## Selecting among crystals that contain zinc by effective electron mass

Using PBEsol in CP2K, we calculate the effective electron mass of 11 crystals that contain zinc one by one until we find a value within 0.020 mₑ of 0.096 mₑ. Before these calculations, all structures had been relaxed with PBE. The table below lists the minimum direct gap of each candidate, taken from earlier calculations.

```
candidate,structure,minimum direct gap (eV)
ZnCd3Te2Se2,Cmm2,0.3
MgZn2HgTe4,Cm,0.4
ZnGeSn2O4,Cm,1.7
MgZnSi2O6,R3,4.3
MgZnGe2O6,R3,2.6
ZnSn2PbO4,I4mm,1.6
MgZn4S5,I-4m2,2.0
MgZn3Cd2O6,R3,0.5
Zn8Te3Se3S2,Pm,0.3
HfZnO3,Cm,2.8
MgZnSn2O6,R3,1.8
```

We rely on a trend seen earlier for crystals that contain zinc: where the minimum direct gap is larger, the effective electron mass is mostly larger as well. This helps decide which candidate comes next.

The first candidate is MgZnSi2O6, and its effective electron mass comes out at 0.351 mₑ.

That is above the target, so the next candidate should have a smaller minimum direct gap: MgZnGe2O6, whose minimum direct gap is 2.6 eV. It gives 0.249 mₑ.

Too high. We move to a crystal with a smaller minimum direct gap, namely ZnSn2PbO4 (1.6 eV), which gives 0.461 mₑ.

With ZnSn2PbO4, the value moved further from the target, which the rule of thumb did not predict. Minimum direct gap alone is not enough, so we keep searching. To bring the value down toward the target, we try a smaller minimum direct gap. ZnCd3Te2Se2, at 0.3 eV, gives 0.039 mₑ.

According to a straight line through the two most recent results, the target corresponds to a minimum direct gap of about 0.5 eV. The candidate closest to this value is MgZn3Cd2O6, with 0.5 eV, and it produces 0.106 mₑ.

This crystal falls within the tolerance of the target, so the search ends with it.